### Screening crystals of space group P3m1 that contain arsenic for a target minimum direct gap

The search covers 9 crystals of space group P3m1 that contain arsenic, looking for one with a minimum direct gap of 0.587 eV, within 0.060 eV. Each candidate is calculated separately with PBE in VASP 6.6.1. The structures themselves come from an earlier relaxation with PBEsol. For each candidate, the table below gives its mean atomic mass, which is known beforehand.

| candidate | mean atomic mass (u) |
|---|---|
| AlTlAsP | 84.3 |
| AlGaInAs3 | 72.7 |
| In6AsP5 | 76.6 |
| Ga3AlAs4 | 67.0 |
| AlB2Sb2As | 61.2 |
| Ga6AsP5 | 54.0 |
| Al2InAsP2 | 50.9 |
| Al3AsP2 | 36.3 |
| Al2BAs3 | 48.3 |

Within crystals of space group P3m1 that contain arsenic, earlier results link a higher mean atomic mass to a smaller minimum direct gap in most cases. That link steers the choice. First up is AlTlAsP, which gives 0.210 eV. Since the result is too low, the search turns to In6AsP5, whose mean atomic mass is lower at 76.6 u. Its result is 0.356 eV. A linear estimate from the last two results points to a mean atomic mass near 64.4 u. The closest remaining candidate is Ga3AlAs4, with 67.0 u, and its result is 0.590 eV. That matches the target of 0.587 eV within the tolerance, so the search ends with this crystal.